### Searching crystals of space group P2_1/m that contain germanium for a target density

The target is a density of 5.304 g/cm³ with a tolerance of 0.100 g/cm³, among 8 crystals of space group P2_1/m that contain germanium. Calculations use PET-OMat-S in UPET, one candidate at a time. The mean atomic mass of each candidate is known in advance and given below.

```
candidate	mean atomic mass (u)
SiGe2P4	42.5
NiIrSiGe	87.9
Pd4SiGe3	84.0
Ni4SiGe3	60.1
Ru2SiGe	75.7
MoSiGe	65.6
Hf2GeN4	69.4
Pd2SiGe	78.4
```

Earlier results for crystals of space group P2_1/m that contain germanium show that those with a higher mean atomic mass mostly have a higher density. This guides the choice. For NiIrSiGe, the first candidate, the calculated density is 10.213 g/cm³. The last result is above the target, so SiGe2P4 follows, whose mean atomic mass of 42.5 u is lower. It yields 3.023 g/cm³. By a linear estimate, the target corresponds to a mean atomic mass of about 56.9 u. The next candidate is Ni4SiGe3, nearest at 60.1 u, which gives 7.522 g/cm³. No untried candidate has a mean atomic mass between 42.5 u and 60.1 u, which is where the results and the search rule place the wanted crystal. The search therefore stops here. Of all results, the one for Ni4SiGe3 came closest, with 7.522 g/cm³.